Our task is to find the pressure for which the lattice parameter a of Sn (diamond) comes to 6.4887 Å, allowing a deviation of 0.0030 Å. The calculations are done with GFN1-xTB in tblite. Keep in mind that the search is limited to the settings 0, 0.5, 1 and 2 GPa, because runs can only be carried out at these.

Our first calculation is at 2 GPa. The result is 6.4377 Å. The result so far is too low. Since pressure usually shortens the lattice parameters, the next setting should lie on the side that corrects this, so we ran 1 GPa, which gave 6.4708 Å. A straight line through the last two runs reaches the target at about 0.46 GPa. The nearest available setting is 0.5 GPa, which gives 6.4886 Å. The value is within the tolerance, which completes the search after three runs.